Which of 12 crystals that contain arsenic has a density of 5.12 g/cm³, within 0.09 g/cm³, was determined by calculating the density of the candidates one by one with MACE-MPA-0 in MACE. For each candidate, the mean atomic mass is already known and is given in the table below.

| candidate | structure | mean atomic mass (u) |
|---|---|---|
| Al8AsP7 | Pmm2 | 32 |
| ZnSnAsP | Pmm2 | 72 |
| ScAl2As3 | P-6m2 | 54 |
| InNi6As | P4/mmm | 68 |
| K2GeAs2 | Ibam | 60 |
| Ga4AsP2N | Ima2 | 54 |
| Al4Sb2AsN | R3m | 55 |
| AlGa3InAs4N | Cm | 66 |
| Zn3AsP | Cmme | 60 |
| Li2ScAsS4 | C2/m | 33 |
| Ca4AsPO | P4/mmm | 40 |
| AlGa2As3 | Cc | 65 |

The choice of the next candidate was based on earlier results for crystals that contain arsenic, according to which a higher mean atomic mass is mostly accompanied by a higher density.

Initially, AlGa2As3 was calculated, and its density was found to be 4.58 g/cm³.

The value being below the target, the next candidate was InNi6As, which has a higher mean atomic mass (68 u). It gave 9.15 g/cm³.

According to a linear estimate, the target corresponded to a mean atomic mass of about 65 u. The next candidate was AlGa3InAs4N (66 u), which gave 5.11 g/cm³.

This crystal matches the target of 5.12 g/cm³ within the tolerance and was accordingly taken as the result of the search.